Here is the question. Which of these 10 crystals of space group Pm has a longitudinal speed of sound of 4.71 km/s, within 0.08 km/s? We calculate the longitudinal speed of sound one candidate at a time, with MACE-MPA-0 in MACE. We start from what earlier calculations give us. That is the volume per atom of every candidate, listed below.

```
candidate     volume per atom (Å³)
Ti2Mo2CN                    12.279
V3CoNi3Si                   11.608
Ti3PtSi4                    14.625
HfTi2IrSi4                  14.959
GaIn5As4P2                  27.626
Al2In2CdHgO8                12.821
TaNbC2                      12.285
AlCu3Ag3Sn                  16.019
La2LuScO6                   16.551
MgZnCu2O4                   12.009
```

Among crystals of space group Pm, earlier results link the two properties. A larger volume per atom mostly comes with a lower longitudinal speed of sound. That guides the next choice.

We calculate AlCu3Ag3Sn first and get 3.73 km/s. We fell short. So we pick V3CoNi3Si, which has a smaller volume per atom of 11.608 Å³. The result is 5.80 km/s. A linear estimate from the last two points says the volume per atom should be about 13.931 Å³. The closest remaining candidate is Ti3PtSi4, with 14.625 Å³. Its result is 5.46 km/s. The result is too high, so the next volume per atom should be larger. HfTi2IrSi4 has 14.959 Å³. It gives 5.09 km/s. Here is where the search ends. The results so far, together with the rule we searched by, put the wanted crystal at a volume per atom between 14.959 Å³ and 16.019 Å³. None of the untried candidates falls in that window. The closest we got was HfTi2IrSi4, at 5.09 km/s. That took four runs in total.